**Finding the strain along [010] under uniaxial stress at which AlInS3 (Cm) reaches a target minimum direct gap**

The task is to find the strain along [010] under uniaxial stress at which AlInS3 (Cm) has a minimum direct gap of 1.808 eV, to within 0.009 eV. Calculations with PBE+D3(BJ), performed in ABINIT, provide the answer. Runs are available at -3, -2, -1 and 0 % and at no other settings.

At −3 %, the calculation yields 1.758 eV. An extreme setting was tried first. Its result falls short of the target, which leaves settings on one side only. Next: −2 %, with 1.805 eV. The result falls within the tolerance, and the search stops after two runs.